The question is at which share of Hf replaced by Ti the volume per atom of Hf3SnO8 (P3m1) reaches 30.1 Å³, within 0.2 Å³. Calculations with MACE-MPA-0+D3(BJ) in MACE 0.3.16 are used to answer it. The accessible settings are limited to 0, 33.3, 66.7 and 100 %.

At 33.3 %, the first calculation gives 28.7 Å³. The target lies above this value. A second run at 0 % is needed to see which way the value moves. It returns 30.2 Å³. The target of 30.1 Å³ is thus met within the tolerance. The search ends after two runs. An interpolation between the runs places the exact value of 30.1 Å³ near 2.2 %.